**Ga4In2SbAs5 (P3m1): the transverse strain as a function of the strain along [11-20] under uniaxial stress**

This search looks for the strain along [11-20] under uniaxial stress at which the transverse strain of Ga4In2SbAs5 (P3m1) equals -0.24 %, with a tolerance of 0.05 %. The calculations are done with PBE in SIESTA. No setting other than -2, -1, +1 and +2 % is available for a run.

At -1 %, the starting point, the result is 0.24 %. It is established that a crystal that is stretched in one direction usually shrinks across it. With the value so far too high, the search continues at +2 %. The result is -0.47 %.

A straight line through the last two runs reaches the target at about +1.0 %. The nearest available setting is +1 %, which gives -0.23 %. With the target at -0.24 %, the result falls within the tolerance. The search therefore stops.